The aim here is to find the pressure that gives MoAsBr (R3m) a density of 7.437 g/cm³, within 0.010 g/cm³. I ran the calculations with LDA in VASP 6.6.1. Runs can be done at 0, 0.5, 1 and 2 GPa and at no other setting.

The first run, at 0 GPa, gave 7.205 g/cm³. The current value is too low. Pressure raises the density, so I chose 1 GPa as the next setting. It gave 7.330 g/cm³. Drawing a straight line through the last two results, I expected the target near 1.86 GPa. The closest setting I could use was 2 GPa, which gave 7.438 g/cm³. With 7.438 g/cm³ at 2 GPa, the target of 7.437 g/cm³ is met. The search took three runs.